This page records a search among 10 crystals that contain nitrogen for an effective hole mass of 2.1 mₑ (tolerance 0.1 mₑ). Each candidate was calculated individually with r2SCAN as implemented in VASP 6.6.1.

The band gap of each candidate is known from earlier calculations and is listed in the table below.

| candidate | band gap (eV) |
|---|---|
| YGaBN3 (P3m1) | 1.97 |
| HfGe5N8 (I-4) | 1.88 |
| AlGaInN3 (I4mm) | 0.48 |
| YSc6GaN8 (P-1) | 0.72 |
| YSc2AlN4 (I-4m2) | 0.83 |
| YScN2 (C2/m) | 0.47 |
| CsCN (Amm2) | 4.68 |
| RbN3 (P4/mmm) | 4.24 |
| Sc6AlIn3N10 (Amm2) | 0.79 |
| YScIn2N4 (R3m) | 1.52 |

For crystals that contain nitrogen, earlier results indicate that the effective hole mass is mostly larger where the band gap is larger. The choice of candidates follows this tendency.

For AlGaInN3, the first candidate, the calculated effective hole mass is 0.7 mₑ. The value lies below the target. RbN3, whose band gap is larger at 4.24 eV, is therefore calculated next and gives 2.2 mₑ. This crystal meets the target within the tolerance and is the one sought.